### Search among crystals of space group R-3 for a target elastic constant C33

Question: which of 9 crystals of space group R-3 has an elastic constant C33 of 312.05 GPa, within 10.00 GPa? The elastic constant C33 is calculated with PET-MAD-S 1.6+D3(BJ) in UPET 0.3.1, one candidate at a time.

Known volume per atom, taken from earlier calculations, per candidate:

| candidate | volume per atom (Å³) |
|---|---|
| Ba3WO6 | 18.227 |
| InGeTe3 | 30.993 |
| LiAsH6 | 8.785 |
| LiAsCl6 | 21.680 |
| MgGeO3 | 9.615 |
| MgSiO3 | 8.666 |
| Mg3WO6 | 10.753 |
| MgSnO3 | 11.182 |
| MgSbSe3 | 25.853 |

For crystals of space group R-3, earlier results indicate that the elastic constant C33 is mostly lower where the volume per atom is larger. The search uses this to decide which candidate to try.

Ba3WO6 is calculated first. It gives 129.76 GPa. The result is below the target. MgSiO3 has a smaller volume per atom (8.666 Å³) and is tried next. It gives 384.59 GPa. A straight line through the last two results puts the target at a volume per atom of about 11.388 Å³. Of the candidates left, MgSnO3 comes nearest, with 11.182 Å³. It gives 258.57 GPa. Linear estimate: a volume per atom of about 10.114 Å³. Nearest remaining candidate: MgGeO3, with 9.615 Å³. Result: 311.08 GPa. This is the crystal searched for. The search ends.